# Candidates among crystals that contain gallium for a set band gap

The target is a band gap of 2.450 eV with a tolerance of 0.100 eV, among 11 crystals that contain gallium. Calculations use LDA in ABINIT, one candidate at a time. The calculations start from structures that had already been relaxed with PBEsol.

The mean atomic mass of each candidate is already known:

| candidate | mean atomic mass (u) |
|---|---|
| Ga2PN (P3m1) | 46.11 |
| GaPt3 (I4/mcm) | 163.74 |
| Al2GaAsN2 (P3m1) | 37.77 |
| Al2GaN3 (P-3m1) | 27.62 |
| Ga3InP4 (R3m) | 55.99 |
| Al2Ga2InP5 (I-4m2) | 46.31 |
| YGa2N3 (Immm) | 45.06 |
| AlGaB2N4 (Cm) | 21.79 |
| Ga2CuO4 (spinel) | 38.14 |
| Ga3InP4 (Pmm2) | 55.99 |
| GaInSb2 (R3m) | 107.02 |

Among crystals that contain gallium, a higher mean atomic mass has mostly gone with a smaller band gap in earlier results, and the search uses this.

The first candidate is Al2GaAsN2, with a band gap of 0.000 eV.

The value is too low. Moving to a lower mean atomic mass, we take AlGaB2N4, whose mean atomic mass is 21.79 u, and obtain 4.003 eV.

The last two results, joined by a straight line, point to a mean atomic mass of roughly 27.99 u. Among those left, Al2GaN3 (P-3m1) is closest at 27.62 u, and its result is 2.737 eV.

The search is complete without a hit. Its guiding rule, applied to the results, places the mean atomic mass of the wanted crystal between 27.62 u and 37.77 u. All untried candidates fall outside this window. The closest value, 2.737 eV, was found for Al2GaN3 (P-3m1).